Which biaxial strain in the (0001) plane gives Si4GeSnC4 (P3m1) a density of 4.21 g/cm³, to within 0.01 g/cm³? We find out by calculating with GFN1-xTB in tblite 0.8.0. The runs are limited to -0.75, 0, +0.75 and +1.5 %, and nothing in between.

At 0 %, our first calculation gives 4.31 g/cm³.

Right now we are too high. Here the physics helps: stretching a crystal usually lowers its density. That points us to +1.5 %, which gives 4.19 g/cm³.

Now the target sits between the results at 0 % and +1.5 %, so we run +0.75 %, which lies between them, and get 4.26 g/cm³.

Between +0.75 % and +1.5 % there is no other setting, and the target of 4.21 g/cm³ lies between their results. Neither is within the tolerance, so we report the closer one, +1.5 %, with 4.19 g/cm³. Linear interpolation puts the target at about +1.29 %.